## Finding a chosen mean nearest-neighbour distance among crystals that contain indium

Among 15 crystals that contain indium, one is wanted with a mean nearest-neighbour distance of 2.062 Å, give or take 0.030 Å. The mean nearest-neighbour distance comes from PET-MAD-S 1.6 calculations in UPET 0.3.1, run for one candidate at a time.

To guide the choice, the mean atomic mass is known for all candidates:

```
candidate,structure,mean atomic mass (u)
In5Ag2Au3,Pm,138.1
AlGa3In2P6,P3m1,54.3
In4Ag3Bi,Pm,124.0
In7AsP6,Cm,76.0
AlGaIn4Sb6,P3m1,107.2
Ga6InSb7,R3m,99.0
ScAl4InN6,C2/m,29.3
Ga5InAs6,P3m1,76.1
Y2ScZn8In,Pmm2,71.7
GaIn2N3,P3m1,56.9
LiIn2CuTe4,I-4,101.3
In2Cu2Te3S,C2,96.4
Y4InAgHg2,R-3m,122.4
InB3As2P2,Cm,44.9
In2Au3,P-3m1,164.1
```

As a guide, earlier results show that crystals that contain indium with a higher mean atomic mass mostly have a larger mean nearest-neighbour distance. Starting with In4Ag3Bi, the calculation gives 2.883 Å. To bring the value down, a crystal with a lower mean atomic mass is needed. InB3As2P2, with a mean atomic mass of 44.9 u, gives 2.081 Å. This crystal is within the tolerance, and the search is complete.